Here we look for a crystal with a minimum direct gap of 1.37 eV, within 0.20 eV, among 13 crystals of two elements. One candidate at a time is calculated with r2SCAN+D3(BJ)-ATM using the unnamed plane-wave code.

Before starting, here is the mean atomic mass of each candidate, which is already known.

```
candidate	structure	mean atomic mass (u)
HfO2	P4_2/nmc	70.2
SnO2	P4_2/mnm	50.2
WSe2	P6_3mc	113.9
RuSi	P2_13	64.6
C5F4	P2_1/c	15.1
MgCl2	Pnnm	31.7
PtS2	CdI2 type	86.4
TiO2	I4_1/amd	26.6
InAs	zinc blende	94.9
Ga2S3	Cc	47.1
LiO	P6_3/mmc	11.5
CdS	wurtzite	72.2
Cu3N	ReO3 type	51.2
```

Among crystals of two elements, those with a higher mean atomic mass have mostly shown a smaller minimum direct gap in earlier results. That rule guides the choice here. We begin with TiO2. Its calculated minimum direct gap is 2.87 eV. That is too high, so next is a crystal with a higher mean atomic mass: Cu3N, at 51.2 u. It gives 0.78 eV. From the last two results, a linear estimate points to a mean atomic mass of roughly 44.3 u. We try Ga2S3, whose mean atomic mass of 47.1 u is nearest, and obtain 2.37 eV. The value lies above the target. A crystal with a higher mean atomic mass is therefore next: SnO2, whose mean atomic mass is 50.2 u. It gives 1.82 eV. So far the search has not found a match. From the results and the rule that guided the search, the crystal we want should have a mean atomic mass between 50.2 u and 51.2 u, yet none of the remaining candidates falls in that range. The closest result came from SnO2, with 1.82 eV.